**The maximum zone-centre phonon frequency without LO shift of crystals that contain bromine and the search for a target value**

Sought: a crystal among 10 crystals that contain bromine with a maximum zone-centre phonon frequency without LO shift of 272.45 cm⁻¹, to within 10.00 cm⁻¹. Calculations use PBEsol in CP2K, one candidate after another.

Already available for each candidate is its mean atomic mass, as follows.

| candidate | structure | mean atomic mass (u) |
|---|---|---|
| CaPbPBr | Pmm2 | 89.5 |
| BaPbPBr | Pmm2 | 113.9 |
| SrPbPBr | Pmm2 | 101.4 |
| BaIBr | half-Heusler | 114.7 |
| Au2IBr | R3m | 150.2 |
| In3IBr2 | P-6m2 | 105.2 |
| RbAgBr2 | P-3m1 | 88.3 |
| In2Ni3PBr | R3m | 73.8 |
| Tl3IBr2 | P-6m2 | 150.0 |
| KHBr2 | I4/mcm | 50.0 |

Earlier results for crystals that contain bromine show that those with a higher mean atomic mass mostly have a lower maximum zone-centre phonon frequency without LO shift, and this guides the choice.

1. The search starts with In3IBr2, which gives 114.08 cm⁻¹.
2. The result is too low. Next is CaPbPBr, whose mean atomic mass is lower at 89.5 u, and it gives 290.24 cm⁻¹.
3. The result is too high. Next is SrPbPBr, whose mean atomic mass is higher at 101.4 u, and it gives 274.58 cm⁻¹.

This crystal meets the target within the tolerance, which ends the search.